Data for crystals of space group P4/mmm that contain platinum: locating a given density

A density of 5.7 g/cm³, to within 0.5 g/cm³, is sought among 10 crystals of space group P4/mmm that contain platinum. Each candidate in turn is calculated with r2SCAN in VASP. The mean atomic mass of each candidate is already known and is listed below.

| candidate | mean atomic mass (u) |
|---|---|
| Rb2PtCl4 | 72.55 |
| K2PtF4 | 49.90 |
| NiPt2Sn | 141.89 |
| Cs2PtCl4 | 86.10 |
| CoPt | 127.01 |
| K2PtCl4 | 59.30 |
| FeAgPt2 | 138.47 |
| Fe6NiPt | 73.61 |
| Zn3PtTeSe3 | 94.47 |
| AlCuPt2 | 120.17 |

Among crystals of space group P4/mmm that contain platinum, a higher mean atomic mass has mostly gone with a higher density in earlier results, and the choice of candidates is guided by this.

The first candidate is AlCuPt2, with a density of 14.5 g/cm³. This is too high, so the next candidate has a lower mean atomic mass: K2PtCl4, with 59.30 u. It gives 3.4 g/cm³. Joining the last two results by a straight line gives a mean atomic mass of about 71.91 u for the target. Rb2PtCl4, with 72.55 u, is the closest of those remaining and gives 3.7 g/cm³. That falls short, so the next candidate is Zn3PtTeSe3, with a higher mean atomic mass of 94.47 u. The calculation gives 8.0 g/cm³. A linear estimate from the last two results places the target at a mean atomic mass of about 82.75 u. The nearest remaining candidate is Cs2PtCl4, at 86.10 u, which yields 3.8 g/cm³. The search ends here without a result. By the rule applied and the data gathered, the mean atomic mass of the wanted crystal ought to lie between 86.10 u and 94.47 u. No remaining candidate has a value in this window. The closest approach was 3.8 g/cm³, for Cs2PtCl4.